**Screening crystals with the rock-salt structure by elastic constant C44**

Which of 11 crystals with the rock-salt structure had an elastic constant C44 of 180.72 GPa, within 7.00 GPa? We calculated one candidate after another with PBEsol in ABINIT. From earlier calculations, the candidates had the following values of mean nearest-neighbour distance:

| candidate | mean nearest-neighbour distance (Å) |
|---|---|
| ZrN | 2.28 |
| LiI | 2.95 |
| GeSe | 2.78 |
| TaC | 2.22 |
| LiBr | 2.70 |
| VN | 2.04 |
| LiCl | 2.53 |
| RbH | 2.96 |
| VC | 2.06 |
| PbS | 2.95 |
| SrS | 2.98 |

In earlier results for crystals with the rock-salt structure, the elastic constant C44 was mostly lower when the mean nearest-neighbour distance was larger. The candidates were chosen with this in mind. We started with SrS, which gave 26.55 GPa. To bring the value up, we picked TaC, with a smaller mean nearest-neighbour distance of 2.22 Å, and obtained 183.81 GPa. That matched the target of 180.72 GPa, so the search stopped after two runs.